# A survey of crystals of space group Cmmm for a target longitudinal speed of sound

There are 10 crystals of space group Cmmm to choose from, and the aim is a longitudinal speed of sound of 6.39 km/s, within 0.10 km/s. Each candidate's longitudinal speed of sound is computed separately at the HSE06 level in the unnamed plane-wave code.

For each candidate, the mean atomic mass is available beforehand, as shown below.

| candidate | mean atomic mass (u) |
|---|---|
| MnCd2Re5Ge4 | 125 |
| CoIr2Sn3 | 133 |
| Al4Ni3Ag | 49 |
| Zr3VC4 | 47 |
| TaNbAl10Pt4 | 83 |
| HfTi2N | 72 |
| La4TeSO4 | 78 |
| VSnO4 | 39 |
| Al4Ni3Pt | 60 |
| Ti6Co2NiW3 | 85 |

Among crystals of space group Cmmm, a higher mean atomic mass has generally gone together with a lower longitudinal speed of sound in earlier results. The search makes use of this.

Starting with La4TeSO4, one obtains a longitudinal speed of sound of 4.28 km/s.

The value lies below the target, and Zr3VC4, whose mean atomic mass of 47 u is lower, is tried next. The result is 8.81 km/s.

Of the candidates not yet calculated, Al4Ni3Pt, with a mean atomic mass of 60 u, lies nearest to the linear estimate of 64 u. It gives 5.53 km/s.

The two most recent results, taken as lying on a straight line, indicate a mean atomic mass of approximately 57 u. Al4Ni3Ag, with 49 u, is closest to this and yields 6.14 km/s.

With four runs completed, the search has to be left unresolved. Its guiding rule and the results to date would place the mean atomic mass of the wanted crystal between 47 u and 49 u, a window that none of the candidates not yet tried occupies. The nearest approach was Al4Ni3Ag's 6.14 km/s.